## Which biaxial strain in the (111) plane gives BaZrO3 (cubic perovskite) the wanted volume per atom

This entry tracks a search over biaxial strain in the (111) plane for BaZrO3 (cubic perovskite). The target is a volume per atom of 15.100 Å³ within 0.030 Å³, and each run uses rigid-ion Morse in LAMMPS. We can run at -2, -1, 0, +1 and +2 %, with nothing in between.

At -2 %, the first calculation returns 14.446 Å³. Result too low at this point. It is known that stretching a crystal usually gives it more volume. Following that, -1 % was tried and gave 14.611 Å³. A straight line through the last two runs reaches the target near +2.0 %. The nearest available setting is +2 %, which gives 15.120 Å³. This meets the tolerance. Search finished.